To find where the Fermi velocity of CoCu (WC type) comes to 3.10 ×10⁵ m/s, within 0.01 ×10⁵ m/s, we vary the biaxial strain in the (10-10) plane and calculate each setting with WC in FLEUR MaX-R8.1. The atomic positions and cell shapes are relaxed beforehand with PBE. Each candidate setting must come from this list: -1.6, -0.8, 0, +0.8 and +1.6 %.

A first calculation at 0 % yields 3.18 ×10⁵ m/s.

Too high. To find the direction, we add a run at -0.8 % and obtain 3.14 ×10⁵ m/s.

A straight line through the last two runs reaches the target at about -1.60 %. The nearest available setting is -1.6 %, and it gives 3.10 ×10⁵ m/s.

That meets the target of 3.10 ×10⁵ m/s within the tolerance, so no further runs are needed.

For reference, the table gathers all of these runs in the order they happened.

<table>
<tr><th>strain (%)</th><th>mean Fermi velocity (×10⁵ m/s)</th></tr>
<tr><td>0</td><td>3.18</td></tr>
<tr><td>-0.8</td><td>3.14</td></tr>
<tr><td>-1.6</td><td>3.10</td></tr>
</table>